**Tuning the lattice parameter c of MgB2 (P6/mmm) by pressure**

We search for the pressure that brings the lattice parameter c of MgB2 (P6/mmm) to 3.421 Å ± 0.005 Å, using PBE in GPAW 26.7.0. No settings other than 0, 3, 6 and 9 GPa can be run.

The search begins at 3 GPa, with a result of 3.482 Å.

Because pressure usually shortens the lattice parameters, a value that is too high points to 9 GPa as the next setting. That run gives 3.423 Å. That matches the target of 3.421 Å within the tolerance, and the search stops here.